At which biaxial strain in the (0001) plane does the density of Sc2AlGaO6 (P-6m2) come to 4.33 g/cm³, within 0.01 g/cm³? We run PW91 calculations in VASP 6.6.1 to find out. We restrict the search to -3.6, -2.4, -1.2 and 0 %, since the setup allows runs at these settings only.

Our first run uses 0 % and returns 4.28 g/cm³.

The result so far is too low. Since stretching a crystal usually lowers its density, the search moves to -2.4 %, which gives 4.39 g/cm³.

Drawing a straight line through the last two results, we expect the target at about -1.1 %. The closest setting we can use is -1.2 %, which gives 4.33 g/cm³.

The value is close enough to 4.33 g/cm³, so no further runs follow.